**Search of crystals that contain lead for a wanted volume per atom**

Which of these 12 crystals that contain lead has a volume per atom of 15.41 Å³, give or take 0.70 Å³? One candidate at a time, PBEsol calculations in VASP answer that.

For all candidates, the mean atomic mass is known beforehand:

| candidate | mean atomic mass (u) |
|---|---|
| Cs2SnPbI5Br (Pmmm) | 130.6 |
| HgPb3F8 (Pm-3m) | 81.2 |
| SiGe4Sn8Pb3 (P3m1) | 118.1 |
| HfPb2Se4 (I4/mmm) | 129.8 |
| Zn4Pb4Te5S3 (P3m1) | 114.0 |
| SrCe2PbO6 (R3) | 67.1 |
| MgCd2Pb (P6_3/mmc) | 114.1 |
| Sn2Pb3Te3Se2 (Imm2) | 140.0 |
| Al2SnPbO6 (R32) | 47.6 |
| PbF2 (Pnma) | 81.7 |
| AlGaPbO4 (Cc) | 52.6 |
| SrPbI2F2 (R-3m) | 97.8 |

Among crystals that contain lead, a higher mean atomic mass mostly goes with a larger volume per atom, at least in earlier results. That is a useful guide here. A first run on SrPbI2F2 yields 28.91 Å³. Since the result is above the target, I picked AlGaPbO4, with a lower mean atomic mass of 52.6 u, and got 14.62 Å³. With the last result too low, SrCe2PbO6 follows (mean atomic mass 67.1 u, which is higher), and it gives 16.11 Å³. It falls within the tolerance, so the crystal has been found.